A target formation energy among crystals that contain niobium

Which of 15 crystals that contain niobium has a formation energy of -2.42 eV/atom, within 0.10 eV/atom? We calculate the formation energy for one candidate at a time, using PBEsol in SIESTA.

We start from values found in earlier calculations. The following table gives the mean nearest-neighbour distance for each candidate.

```
candidate   structure  mean nearest-neighbour distance (Å)
Na2NbAuO4       P-6m2                               2.0573
Nb5C2N3          R-3m                               2.1936
NbBiTe4          Imma                               2.8572
Nb2GaInO8          P2                               1.9421
TaNbP2           Imm2                               2.5163
TaNb             Cmmm                               2.8383
KNaNb2Se6        Pmm2                               2.5908
Zr2NbCN2         Immm                               2.2503
K2NaNb3S9        P3m1                               2.4975
HfNbW2Si4        Pmm2                               2.5810
NbInNi2        P4/mmm                               2.6318
NbW2Mo3C6        P3m1                               2.1846
TaNbTl6Se8      P-43m                               2.7058
HfNbO4       I4_1/amd                               2.1607
NbW3             P2/m                               2.7471
```

In earlier results for crystals that contain niobium, crystals with a larger mean nearest-neighbour distance mostly show a higher formation energy. The choice of candidate follows this trend. First in line is HfNbW2Si4. The calculated formation energy is -0.28 eV/atom. We are above the target, so the next crystal should have a smaller mean nearest-neighbour distance. Nb2GaInO8 fits, with 1.9421 Å, and gives -2.46 eV/atom. The result lies within the tolerance, so we have found the crystal we wanted after two runs.